**Which of the crystals of the Cu3Au type has the wanted linear thermal expansion coefficient at 300 K**

Among 16 crystals of the Cu3Au type, we look for one with a linear thermal expansion coefficient at 300 K of 10.9 ×10⁻⁶/K, to within 0.7 ×10⁻⁶/K. Each candidate is calculated in turn with PET-OMAD-S, using UPET. For each candidate the bulk modulus is known from earlier calculations, and the values are as follows.

```
candidate,bulk modulus (GPa)
Rh3Ir,297
Ag3Rh,146
Pd3Ru,224
ScAl3,83
LaBi3,51
Pt3Pb,186
Pd3Sn,169
Cu3Au,151
Pt3Ru,279
AuPd3,173
AlCu3,137
Li3Ag,25
TaRu3,290
Cu3Ir,195
YIn3,60
CuAu3,156
```

Earlier results for crystals of the Cu3Au type show that those with a higher bulk modulus mostly have a smaller linear thermal expansion coefficient at 300 K, and this guides the choice. The first candidate is YIn3, and its linear thermal expansion coefficient at 300 K comes out as 20.8 ×10⁻⁶/K. Since the value is too high, we pick a candidate with a higher bulk modulus. That is Pd3Sn, at 169 GPa, which yields 12.9 ×10⁻⁶/K. The straight line through the two most recent results meets the target at a bulk modulus near 197 GPa. So Cu3Ir is next, at 195 GPa, and it gives 12.6 ×10⁻⁶/K. That is too high, so we turn to a crystal with a higher bulk modulus: Pd3Ru, whose bulk modulus is 224 GPa. It gives 11.3 ×10⁻⁶/K. The search is complete after four runs, since this crystal meets the requirement.